The goal was to identify which of 11 crystals of space group Pmm2 that contain carbon has a minimum optical phonon frequency of 168 cm⁻¹ to within 3 cm⁻¹. For this purpose, the minimum optical phonon frequency was calculated with PBEsol in the unnamed code, one candidate after another.

Values of the bulk modulus for all candidates are available from earlier calculations and are listed below.

```
candidate  bulk modulus (GPa)
TiNbCN                    270
W2SiC                     263
TiWSiC                    209
TaNbCN                    322
RuW2MoC4                  389
TaMoCN                    364
Ta2WMoC4                  346
TiWC2                     293
Mo2SiC                    251
NbWSiC                    239
Ta2SiC                    210
```

Since earlier results for crystals of space group Pmm2 that contain carbon show that a higher minimum optical phonon frequency is mostly found where the bulk modulus is higher, the search was directed accordingly.

The first candidate, Ta2WMoC4, gives a minimum optical phonon frequency of 92 cm⁻¹. As the value lies below the target, the search continued with RuW2MoC4, which has a higher bulk modulus of 389 GPa and gives 166 cm⁻¹. This candidate is accordingly the crystal in question, which brought the search to an end.